Control of the maximum atomic spin moment of CoRhAs (P-62m) by the pressure

For CoRhAs (P-62m), the pressure is sought at which the maximum atomic spin moment comes to 1.47 μB within 0.01 μB. The runs use r2SCAN in VASP. Structural relaxation preceded these calculations and used PBEsol. Calculations are available only at the following settings: 0, 2, 4 and 6 GPa.

The search begins at 0 GPa, with a result of 1.53 μB. A value that is too high at an extreme setting leaves one direction open. The search moves to 2 GPa, which gives 1.50 μB.

Drawing a straight line through the last two results puts the target near 4.0 GPa. At 4 GPa, the nearest setting, the value is 1.47 μB. The value falls inside the tolerance around the target, 1.47 μB, and the search ends.